The question addressed here is which thickness of a film with (110) faces gives CsKS (half-Heusler) a minimum direct gap of 2.72 eV, to within 0.01 eV. Runs are carried out with HSE06@PBE in GPAW 26.7.0. Structural relaxation was carried out separately, with PBEsol, before the present calculations were run. The set of permitted settings is limited to 5.5, 8.2, 10.9 and 13.7 Å, and any run must use one of these.

At 13.7 Å, the starting point, the result is 2.74 eV. Next is 8.2 Å, which gives 2.62 eV. It was chosen because the first run, at an extreme of the range, gave a value above the target, so only one side of the range was left to search. With the results at 8.2 Å and 13.7 Å on either side of the target, 10.9 Å is chosen as a point in between, giving 2.72 eV. With this the target of 2.72 eV is met to within tolerance, and no further runs are needed.